The formation energy of crystals of space group P4/mmm and the choice of a suitable crystal

From 9 crystals of space group P4/mmm, a crystal is to be identified whose formation energy is −2.610 eV/atom, within 0.060 eV/atom. The formation energy is obtained one candidate at a time from PBE calculations in VASP. The candidates are listed below together with their known mean atomic mass.

| candidate | mean atomic mass (u) |
|---|---|
| Cs2GePbCl6 | 75.8 |
| Cd2SbI | 118.4 |
| RhRe | 144.6 |
| HfTi2PbS6 | 67.4 |
| Nb3Co12W | 73.1 |
| Gd2YSbC | 107.4 |
| MnCd3 | 98.0 |
| CsRbF2 | 64.1 |
| Ta3NbC4 | 85.5 |

Earlier results for crystals of space group P4/mmm show that those with a higher mean atomic mass mostly have a higher formation energy. This guides the choice of candidates. The first crystal calculated is Nb3Co12W, with a result of −0.152 eV/atom. The value is too high. Taking CsRbF2 next, whose mean atomic mass is 64.1 u and thus lower, gives −2.643 eV/atom. This crystal is therefore the one sought, and the search ends.